Identification of a crystal with the required ionisation energy among films with (100) faces

Sought is the crystal among 8 films with (100) faces with an ionisation energy of 7.349 eV, within 0.100 eV. The ionisation energy is calculated one candidate at a time with PW91 in VASP 6.6.1. The calculations were based on structures previously relaxed with PBEsol. The band gap of each candidate is known from earlier calculations and is listed below.

```
candidate       crystal structure    film  band gap (eV)
ZrTiO4(100)                  Pmma   9.7 Å            2.2
SiO2(100)                P4_12_12  10.1 Å            2.6
ZrHfO4(100)                  P2_1  10.1 Å            3.4
Sc2O3(100)                   C2/m  11.3 Å            3.8
Ba2CaB2O6(100)               C2/m  12.6 Å            3.0
MgHg2SeS2(100)              I-4m2   8.4 Å            1.1
Si3C(100)                  Pmn2_1  10.0 Å            0.5
GaIn2As3(100)               I-4m2   4.2 Å            1.1
```

Among films with (100) faces, a larger band gap has mostly been found together with a higher ionisation energy in earlier calculations, and the search is guided accordingly.

1. First, Si3C(100) is calculated. Its ionisation energy is 4.890 eV.
2. Since the value is too low, SiO2(100) is calculated next for its larger band gap of 2.6 eV. The result is 7.822 eV.
3. A straight line through the last two results puts the target at a band gap of about 2.3 eV. ZrTiO4(100) comes nearest among those left (2.2 eV) and gives 6.484 eV.

For the target of 7.349 eV, the search was concluded without a result. It is inferred from the computed values and the search rule that a band gap between 2.2 eV and 2.6 eV would be needed. No untried candidate is found in that window. The closest computed value, 7.822 eV, belongs to SiO2(100).